The question is which of these 10 crystals that contain molybdenum has a longitudinal speed of sound of 5.11 km/s, within 0.10 km/s. The longitudinal speed of sound is calculated with PBEsol in VASP, one candidate at a time. Here is the mean atomic mass for all candidates, which was known beforehand.

```
candidate  structure  mean atomic mass (u)
NbWMo2       Heusler                117.16
Mo2Si3Ge        P4mm                 58.13
Zr2Mo3N5       P-6m2                 54.03
TaMo       CsCl type                138.45
TiMoCN        P4/mmm                 42.46
AlRh2Mo       P4/mmm                 82.19
TaMoN2          P3m1                 76.23
Ti3Cu2Mo       P-3m1                 61.11
Ti2RuMo2      I4/mmm                 77.74
Ta2VMo3       P4/mmm                116.78
```

In earlier results for crystals that contain molybdenum, the mean atomic mass and the longitudinal speed of sound mostly move in opposite directions. A higher mean atomic mass therefore points to a lower longitudinal speed of sound, and that guides the choice. Starting with AlRh2Mo, the calculated longitudinal speed of sound is 6.67 km/s. The result is above the target, so I moved to a crystal with a higher mean atomic mass, namely NbWMo2 at 117.16 u. It gives 5.93 km/s. Too high. The next candidate is TaMo, whose mean atomic mass is higher at 138.45 u, and it gives 5.11 km/s. With this result inside the tolerance, the search is complete after three runs.